The goal is a band gap of 2.430 eV for HfTiO4 (I-4m2), within 0.010 eV. We look for the biaxial strain in the (001) plane that gives it. The runs use PBE in FLEUR. The geometries were fixed in advance. They had been relaxed with PBEsol. Nothing between the listed points is computed. The available settings are -2.4, -1.6, -0.8 and 0 %.

The search begins at 0 %, which gives 2.270 eV. At the extreme setting used first, the computed value is too low. The remaining settings lie on a single side, and -1.6 % is taken next. It gives 2.426 eV. That result falls inside the tolerance. The search ends here, with two runs in total.